The task is to find the biaxial strain in the (0001) plane at which AlP (NiAs type) has a minimum optical phonon frequency of 186 cm⁻¹, to within 1 cm⁻¹. Calculations with LDA, run in GPAW, are used for this. Only the settings -0.5, 0, +0.5 and +1 % can be computed.

The first run, at 0 %, gives 189 cm⁻¹. With the value above the target and no trend yet known, the next run is at −0.5 %. It yields 194 cm⁻¹. The last two results, joined by a straight line, meet the target at about +0.30 %. At +0.5 %, the available setting closest to this, the result is 185 cm⁻¹. The target is reached within the tolerance after three runs, and the search ends here.